Using PBEsol as run in VASP, calculations are performed for SiSn3O8 (P2/m) at several values of the pressure until its density lies within 0.030 g/cm³ of 6.548 g/cm³. The calculations are possible at the settings 0, 5, 10 and 20 GPa and at no others.

The first calculation, at 20 GPa, gives 6.969 g/cm³. Pressure raises the density, as is known from physics. With the current value too high, this fixes the side on which the next setting lies, and 10 GPa was therefore run. Its result was 6.679 g/cm³.

A linear estimate from the last two points puts the target at roughly 5.5 GPa. The next run is therefore made at 5 GPa, the nearest available setting, and gives 6.544 g/cm³. With this result the target of 6.548 g/cm³ is met within the tolerance, and the search ends.

All runs described in this section appear in the following table, listed in the sequence in which they were made.

| pressure (GPa) | density (g/cm³) |
|---|---|
| 20 | 6.969 |
| 10 | 6.679 |
| 5 | 6.544 |